**Screening crystals that contain arsenic by shear modulus**

The task is to identify which of 12 crystals that contain arsenic has a shear modulus within 1.00 GPa of 21.93 GPa, calculating the shear modulus with PBEsol in the unnamed code for one candidate at a time. The table below lists the volume per atom of every candidate, taken from earlier calculations.

| candidate | volume per atom (Å³) |
|---|---|
| In4BiAs3 (P-43m) | 30.5 |
| B4AsP3 (R3m) | 12.0 |
| Ga2In5As7 (R3m) | 26.6 |
| Li9Sb2As (Immm) | 16.1 |
| In4Bi3As (P-43m) | 35.3 |
| In6SbAsP4 (C222) | 27.2 |
| AlInAsP (P3m1) | 24.0 |
| TaAs (rock salt) | 17.6 |
| InAs (zinc blende) | 28.2 |
| GaIn2AsP2 (Cm) | 24.4 |
| Al2AsP (P-6m2) | 16.9 |
| In3AsN2 (I-4m2) | 19.1 |

For crystals that contain arsenic, earlier results indicate that the shear modulus is mostly lower where the volume per atom is larger. The choice of candidates follows this trend.

The first candidate is In4Bi3As, with a shear modulus of 15.30 GPa. Since the value is below the target, the next candidate has a smaller volume per atom: In4BiAs3 at 30.5 Å³, giving 22.04 GPa. The search therefore ends: this is the crystal sought.